## Search over biaxial strain in the (0001) plane for a set in-plane stress of WMo2N3 (P-3m1)

The task is to find the biaxial strain in the (0001) plane for which the in-plane stress of WMo2N3 (P-3m1) equals 3.64 GPa, allowing 0.90 GPa. Runs are done with PET-MAD-S 1.6 in UPET. The available settings are -1.6, -0.8, +0.8 and +1.6 %. No runs are possible between or beyond them.

At −0.8 % the result is −4.34 GPa.

The result is too low, and more stretching needs more tensile stress. Moved to +1.6 % accordingly, which gives 7.80 GPa.

Drawing a straight line through the last two points puts the target near +0.78 %. The closest setting on offer is +0.8 %. Result: 3.99 GPa.

Inside the tolerance, so search finished. Total: three runs.